The question is this. At which pressure does the mean nearest-neighbour distance of La2AlFeO6 (Fm-3m) reach 2.0499 Å, within 0.0010 Å? Calculations with SevenNet-0 in SevenNet will answer it. Only the settings 0, 2.5, 5 and 7.5 GPa can be computed. Values between them are not available.

The first setting is 7.5 GPa. It gives 2.0415 Å. So far the result is too low. It is known that pressure usually brings the atoms closer together. The search therefore moves to 2.5 GPa. The value there is 2.0597 Å. A straight line through the two latest results suggests about 5.2 GPa. Since 5 GPa is the nearest setting, we run there. It gives 2.0503 Å. This is within the tolerance. No further run is needed.